The aim of this search is to identify, among 11 crystals of space group R32, one whose band gap equals 5.222 eV to within 0.200 eV. Each candidate was calculated individually with the unnamed code at the r2SCAN level. Earlier calculations provide the mean nearest-neighbour distance for every candidate. These values are collected in the following table.

```json
[
  {"candidate": "Ti3Al2Mo3", "mean nearest-neighbour distance (Å)": 2.564},
  {"candidate": "SrSc2SnO6", "mean nearest-neighbour distance (Å)": 2.031},
  {"candidate": "SrZrAl2O6", "mean nearest-neighbour distance (Å)": 1.957},
  {"candidate": "VMo2N3", "mean nearest-neighbour distance (Å)": 2.124},
  {"candidate": "BaAl2B2O7", "mean nearest-neighbour distance (Å)": 1.562},
  {"candidate": "BaSc2ZrO6", "mean nearest-neighbour distance (Å)": 2.063},
  {"candidate": "YAlO3", "mean nearest-neighbour distance (Å)": 2.007},
  {"candidate": "BaSc2HfO6", "mean nearest-neighbour distance (Å)": 2.057},
  {"candidate": "InAu5", "mean nearest-neighbour distance (Å)": 2.910},
  {"candidate": "BaSc2TiO6", "mean nearest-neighbour distance (Å)": 1.977},
  {"candidate": "Al2Ru3Mo3", "mean nearest-neighbour distance (Å)": 2.496}
]
```

Previous results for crystals of space group R32 show a general tendency for the band gap to be smaller when the mean nearest-neighbour distance is larger, and candidates were chosen with this in mind.

The calculation for BaSc2TiO6, the first candidate, gives 2.435 eV. Since the result is too low, a candidate with a smaller mean nearest-neighbour distance was selected, namely BaAl2B2O7 (1.562 Å), which gives 5.273 eV. This is the crystal sought, identified after two runs.